Locating the target effective hole mass in a screen of crystals that contain aluminium

Which of 8 crystals that contain aluminium has an effective hole mass of 0.243 mₑ, within 0.030 mₑ? We calculate the effective hole mass for one candidate at a time, with PW91 in VASP. The crystal structures were relaxed beforehand with PBE.

Earlier calculations have already provided the band gap of every candidate:

| candidate | structure | band gap (eV) |
|---|---|---|
| AlCuS2 | I-42d | 1.7 |
| Al2GaInP4 | P-4m2 | 1.6 |
| Al2GaInSb4 | P-4m2 | 0.3 |
| Al5InAs3P3 | P1 | 1.5 |
| AlGaSbAs | Cm | 0.4 |
| Al2Ga2SbAs3 | Cm | 0.3 |
| Al3InO6 | Cm | 3.1 |
| Al2GaInN4 | P-4m2 | 1.6 |

Earlier results for crystals that contain aluminium show that those with a larger band gap mostly have a larger effective hole mass. This guides the choice.

We start with Al2Ga2SbAs3. Its effective hole mass comes out as 0.107 mₑ. Too low. We move to a larger band gap and take Al5InAs3P3 (1.5 eV), which gives 0.262 mₑ. This is the crystal that was looked for, and the search ends.